The aim was to find the pressure at which the lattice parameter b of AgW3 (P2/m) reached 4.531 Å, within 0.002 Å. Calculations with PBE in VASP were used. Runs were possible only at 0, 2.5, 5 and 7.5 GPa.

A first calculation at 0 GPa returned 4.551 Å. It is known that pressure usually shortens the lattice parameters. Because the current value was too high, 2.5 GPa was chosen next. It gave 4.541 Å. A linear estimate from the last two runs put the target near 5.0 GPa. The run at 5 GPa, the closest setting available, gave 4.531 Å. The run at 5 GPa gave 4.531 Å, which met the target of 4.531 Å. In total, three runs were made.